## A crystal with a prescribed lattice parameter a from among crystals of space group P31m that contain antimony

Among 10 crystals of space group P31m that contain antimony, I looked for one with a lattice parameter a of 7.589 Å within 0.020 Å, calculating the lattice parameter a with PBEsol in the unnamed code for one candidate at a time. The mean atomic mass of each candidate is already known and is listed in the table below.

```
candidate       mean atomic mass (u)
Al2Ga3InSb6                       92
Al6Sb3As2P                        59
In6SbAs3P2                        91
Al3In3SbAs3P2                     69
Al3In3Sb2As3P                     77
B6Sb5P                            59
AlGa3In2Sb6                      100
In6Sb2AsP3                        92
Al3Ga5InSb3As6                    76
In6Sb2As3P                        99
```

Earlier results for crystals of space group P31m that contain antimony show that those with a higher mean atomic mass mostly have a larger lattice parameter a. I used this trend to guide the choice of candidates. I began with In6SbAs3P2 and found a lattice parameter a of 7.436 Å. The result lies below the target, which calls for a higher mean atomic mass. I took In6Sb2As3P, at 99 u, and its calculation gave 7.568 Å. A linear estimate from the last two results places the target near a mean atomic mass of 100 u. The nearest remaining candidate is AlGa3In2Sb6, with 100 u, which gave 7.631 Å. After three runs, the search ends without a match. The results so far, together with the rule that guided the search, place the wanted crystal at a mean atomic mass between 99 u and 100 u, yet none of the untried candidates falls in that interval. The closest value I obtained was 7.568 Å, for In6Sb2As3P.